For LiNbO3 (R-3), we look for the thickness of a film with (10-11) faces that gives an ionisation energy of 8.591 eV within 0.003 eV. Each run is a calculation with HSE06@PBE in GPAW. The crystal structures had been relaxed with PBE before these calculations. Only the settings 4.3, 8.7, 13 and 17.3 Å can be used in the calculations.

A first calculation is made at 8.7 Å. The result is 8.508 eV.

Too low so far. To find out which way the value moves, we try 4.3 Å and obtain 8.285 eV.

The value moved away from the target. The search therefore turns to 17.3 Å, on the other side, which gives 8.597 eV.

The target lies between the results at 8.7 Å and 17.3 Å, so the next run is made at 13 Å, between them. It gives 8.589 eV.

This agrees with the target of 8.591 eV within the tolerance, which concludes the search after four runs.